**Finding the pressure at which Ni2SiGe (P2_1/m) reaches a given mean nearest-neighbour distance**

Calculations with PET-OMAD-S in UPET 0.3.1 are used to find a pressure for Ni2SiGe (P2_1/m). At that setting, the mean nearest-neighbour distance should equal 2.279 Å within 0.001 Å. Runs are possible at 0, 2.5, 5 and 7.5 GPa, and at no other setting.

We begin at 0 GPa. The result is 2.294 Å. The current value is too high. We recall that pressure usually brings the atoms closer together. This points to 2.5 GPa as the next setting, and the calculation gives 2.286 Å.

A linear estimate from the last two results points to about 4.7 GPa. We take the closest setting, 5 GPa, and obtain 2.279 Å. That value falls within the tolerance, and the search stops here.

All runs are collected in the following table. They appear in the order of calculation.

| pressure (GPa) | mean nearest-neighbour distance (Å) |
|---|---|
| 0 | 2.294 |
| 2.5 | 2.286 |
| 5 | 2.279 |